**Dependence of the band gap of Al3GaB2N6 (P3m1) on pressure**

A search was made for the pressure that brought the band gap of Al3GaB2N6 (P3m1) to 3.641 eV, within 0.005 eV, using calculations with PBEsol in VASP. Only the settings 0, 4, 8 and 12 GPa were accessible to the calculations.

A first calculation was carried out at 0 GPa and gave 3.539 eV.

Since the first run already lay at an end of the range and fell below the target, the remaining choices lay on a single side. The search moved to 8 GPa, where the result was 3.651 eV.

The results at 0 GPa and 8 GPa bracketed the target. A run at 4 GPa, which lay between them, gave 3.639 eV.

The value was within the tolerance, so the search concluded after three runs.